One candidate at a time, SevenNet-0 calculations in SevenNet 0.13.0 give the shear modulus of 12 crystals that contain sodium, until one reaches 21.2 GPa within 1.0 GPa.

Previous calculations supply the following values of volume per atom:

| candidate | structure | volume per atom (Å³) |
|---|---|---|
| NaTi4BiO8 | R3m | 12.354 |
| NaPd4Sb2 | R-3m | 20.258 |
| NaAgPdH4 | I-4m2 | 11.263 |
| NaSc2CuO4 | C2/m | 12.901 |
| RbNa3F4 | Pm-3m | 16.416 |
| NaN3 | R-3m | 15.251 |
| Na3Ag2F5 | Immm | 14.360 |
| Na3I2Cl | C2/c | 30.762 |
| NaNO3 | R-3c | 13.038 |
| Na2NbVO6 | Fm-3m | 11.780 |
| NaLi3I4 | Pm-3m | 29.256 |
| NaSn2HO5 | Cm | 13.724 |

Previous work on crystals that contain sodium shows that their volumes per atom and shear moduli mostly move in opposite directions, which guides the selection.

Starting with Na2NbVO6, we obtain a shear modulus of 81.3 GPa. This is too high, so a crystal with a larger volume per atom is next: Na3I2Cl, with 30.762 Å³. It gives 8.4 GPa. The last two results, joined by a straight line, reach the target at a volume per atom of about 27.429 Å³. Next comes NaLi3I4, the closest left at 29.256 Å³, which gives 8.3 GPa. Against the rule of thumb, NaLi3I4 lies further from the target. Other factors than the volume per atom play a part, and we go on. Since the value falls short of the target, NaPd4Sb2 follows, with a smaller volume per atom of 20.258 Å³. It yields 12.7 GPa. This is too low, so a crystal with a smaller volume per atom is next: RbNa3F4, with 16.416 Å³. It gives 20.7 GPa. That settles the search: this crystal is the one wanted.